Which biaxial strain in the (010) plane gives TiW (Cmmm) a volume per atom of 15.75 Å³, within 0.02 Å³? We address this with PET-OMAD-S calculations in UPET 0.3.1. Calculations are available only at 0, +1, +2 and +3 %.

The first run, at 0 %, gives 15.62 Å³.

The result to date is too low. The next step follows from the fact that stretching a crystal usually gives it more volume. Setting +2 % gives 15.85 Å³.

A linear estimate from the last two runs points to about +1.1 %. We run the closest available setting, +1 %. This yields 15.74 Å³.

This is within the tolerance, so no further run is needed.